The biaxial strain in the (0001) plane at which Al3As2P (P3m1) attains a specified density

At which biaxial strain in the (0001) plane does the density of Al3As2P (P3m1) reach 3.345 g/cm³, within 0.010 g/cm³? This is determined here through PET-OMAD-S calculations in UPET. The admissible settings are limited to -2.4, -1.2, 0, +1.2 and +2.4 %.

A first calculation is made at 0 %, with the result 3.286 g/cm³. At this stage the result is too low. It is known that stretching a crystal usually lowers its density. The search therefore moves to −1.2 %, where the value is 3.343 g/cm³. The target is thereby reached within the tolerance, which ends the search after a total of two runs.